In this section I look for the biaxial strain in the (110) plane that brings the volume per atom of LaAs (rock salt) to 28.50 Å³, within 0.03 Å³, with calculations done in UPET at the PET-MAD-S 1.6 level. Only the settings -1.5, -1, -0.5 and 0 % were available for the runs.

The search begins at 0 %, where the result is 29.12 Å³.

It is known that stretching a crystal usually gives it more volume. As the current value was too high, this pointed towards -0.5 %, and that run returned 28.91 Å³.

Drawing a straight line through the last two results, the target would be reached at about -1.48 %. The closest setting available is -1.5 %, and it gives 28.50 Å³.

As this falls within the allowed deviation from 28.50 Å³, the search stopped here, having taken three runs in total.